**Search over biaxial strain in the (11-20) plane for a target mean nearest-neighbour distance in Li3P (P6_3/mmc)**

For Li3P (P6_3/mmc), we look for the biaxial strain in the (11-20) plane that gives a mean nearest-neighbour distance of 2.4965 Å within 0.0010 Å, using PET-OMat-S calculations in UPET. Runs are possible only at 0, +0.5, +1 and +1.5 %, and the search therefore stays within this set.

The first run, at 0 %, gives 2.4754 Å. The current value is too low. Since stretching a crystal usually moves its atoms apart, the search moves to +1 %, which gives 2.4897 Å. A straight line through the two latest runs points to about +1.48 %. The closest available setting, +1.5 %, returns 2.4968 Å. That meets the tolerance, so no further run is needed.